For Cd (hcp), the strain along [11-20] under uniaxial stress is sought at which the volume per atom amounts to 20.715 Å³, with a tolerance of 0.010 Å³. Calculations with PBEsol in GPAW serve to find it. The settings open to calculation are restricted to 0, +0.75, +1.5 and +2.25 %.

The search is begun at 0 %, where 20.509 Å³ is obtained. The value obtained so far is too low. Since stretching a crystal usually gives it more volume, the next run is made at +0.75 %, which gives 20.564 Å³. From a straight line through the two most recent results, the target is expected at about +2.81 %. At +2.25 %, the closest setting available, 20.718 Å³ is obtained. The deviation from the target of 20.715 Å³ is within the tolerance, so the search stops here, after three runs in all.